One candidate at a time, SevenNet-0+D3(BJ) calculations in SevenNet 0.13.0 give the maximum zone-centre phonon frequency without LO shift of 10 crystals of three elements, with the aim of reaching 1156 cm⁻¹ within 20 cm⁻¹. Each candidate's mean atomic mass is known beforehand and is shown in the following table.

| candidate | structure | mean atomic mass (u) |
|---|---|---|
| Sb2TeSe | P3m1 | 112.5 |
| Mg5SeS4 | Imm2 | 32.9 |
| B2PN | Cm | 16.7 |
| MgB2Cl8 | P-3m1 | 30.0 |
| LiBiO3 | R-3 | 52.8 |
| In2SeS | R3m | 85.2 |
| LiInO2 | P4_12_12 | 38.4 |
| NbAlO4 | P-4m2 | 30.6 |
| WTeSe | R3m | 130.1 |
| LiAsO2 | P3m1 | 28.5 |

Since earlier results for crystals of three elements show that those with a higher mean atomic mass mostly have a lower maximum zone-centre phonon frequency without LO shift, the mean atomic mass of each candidate offered a guide to where its maximum zone-centre phonon frequency without LO shift would lie.

1. The search starts with WTeSe, which gives a maximum zone-centre phonon frequency without LO shift of 246 cm⁻¹.
2. This is below the target, and B2PN is chosen next for its lower mean atomic mass of 16.7 u. It yields 1145 cm⁻¹.

This matches the target of 1156 cm⁻¹, so the search stops with this crystal.